The question here is which of 10 films with (010) faces has a net spin moment per atom of 0.8 μB, within 0.1 μB. The net spin moment per atom is calculated one candidate at a time with r2SCAN in the unnamed plane-wave code. Structural relaxation had been done separately, with PBE, prior to the calculations reported here. The following table lists the density of states near the Fermi level of each candidate, taken from earlier calculations.

| candidate | crystal structure | film | DOS within 0.2 eV of the Fermi level (states/eV per atom) |
|---|---|---|---|
| Mn2Fe3B5(010) | – | 7 Å, Mn at the surface | 0.43 |
| Mn2WB4(010) | Immm | 7.7 Å | 0.36 |
| Ti2CuSi(010) | – | 7 Å, Cu at the surface | 0.79 |
| MnZnPd4(010) | P2_1/m | 6.2 Å | 0.34 |
| MnFe6Co(010) | – | 8 Å, Mn at the surface | 0.76 |
| Na2CoRuO4(010) | C2/m | 7.6 Å | 0.19 |
| GdScSi2(010) | Amm2 | 12.5 Å | 0.59 |
| Al6CoIr5(010) | Cmmm | 19.1 Å | 0.24 |
| MnFe2Co(010) | Imm2 | 8.1 Å | 0.80 |
| TiVO4(010) | Cmmm | 13.1 Å | 0.29 |

In earlier results for films with (010) faces, crystals with a higher density of states near the Fermi level were mostly found to have a larger net spin moment per atom. This is taken into account when selecting the next candidate. Starting with Al6CoIr5(010), we obtain a net spin moment per atom of 0.1 μB. This is too low, so a crystal with a higher density of states near the Fermi level is next: Mn2Fe3B5(010), whose density of states near the Fermi level is 0.43 states/eV per atom. It gives 1.1 μB. A straight line through the last two results places the target at a density of states near the Fermi level of about 0.37 states/eV per atom. The closest remaining candidate is Mn2WB4(010) (0.36 states/eV per atom), which gives 0.7 μB. This is the crystal that was looked for, so the search ends here.